This section asks which pressure gives NiSi2 (fluorite) a volume per atom of 12.33 Å³, within 0.05 Å³. Each run is a PET-MAD-S 1.6 calculation in UPET. Runs are only possible at the following settings: 0, 4, 8, 12 and 16 GPa.

We start at 0 GPa, which gives 12.90 Å³.

So far the value is too high. Since pressure lowers the volume per atom, the next run moves to the side that this points to, with 8 GPa, and gives 12.36 Å³.

Since this lies within the tolerance, no further runs are needed.